The question is which volume per atom gives KCl (CsCl type) a pressure of −3.5 GPa, allowing a deviation of 0.1 GPa. I answer it with VASP, at the LDA level. I can only run calculations at the following settings: 24.76, 26.203, 26.817, 29.425 and 29.992 Å³.

Beginning with 24.76 Å³, I get −0.7 GPa. With the value too high at this point, I use the fact that a smaller volume means a higher pressure. Accordingly I run 26.817 Å³ next, which gives −2.4 GPa. Drawing a straight line through the two latest results, I expect the target at roughly 28.15 Å³. The nearest setting I can use is 29.425 Å³. It gives −3.5 GPa. This result lies close enough to −3.5 GPa, and the search ends after three runs.